The goal is a mean nearest-neighbour distance of 2.362 Å for Au4SnPbP4 (Amm2), within 0.001 Å. We change the pressure and calculate the mean nearest-neighbour distance with PET-MAD-S 1.6, using UPET 0.3.1. The available settings are 0, 1, 2 and 4 GPa. No other values can be used.

The search starts at 0 GPa, with a result of 2.391 Å.

So far the result is too high. We use a known fact here: pressure usually brings the atoms closer together. This points to 2 GPa, which gives 2.376 Å.

A straight line through the last two runs reaches the target at about 3.9 GPa. The nearest available setting is 4 GPa. It gives 2.362 Å.

This is close enough to 2.362 Å. We stop after three runs.